**How the share of Ni replaced by Li is chosen to give MgInNi2 (I4/mmm) a wanted density of states near the Fermi level**

At which share of Ni replaced by Li does the density of states near the Fermi level of MgInNi2 (I4/mmm) come to 0.306 states/eV per atom, within 0.010 states/eV per atom? This is found out here by a series of calculations with PBE, carried out in VASP. The choice of settings is limited, since a run can be set up only at 0, 25, 50, 75 and 100 %.

To begin with, a calculation is made at 0 %. It gives 0.586 states/eV per atom.

The search was started at an extreme setting, and the result came out too high. Only one direction is left open. With 25 %, the next run yields 0.519 states/eV per atom.

Since the last step was in the right direction but too short, the next run is made at 75 %, further along. It gives 0.347 states/eV per atom.

The value has moved towards the target, but not far enough. So the setting is moved further in the same direction, to 100 %, where 0.312 states/eV per atom is obtained.

The result is close enough to the target, 0.306 states/eV per atom, and no further runs are needed. In total, four runs were made.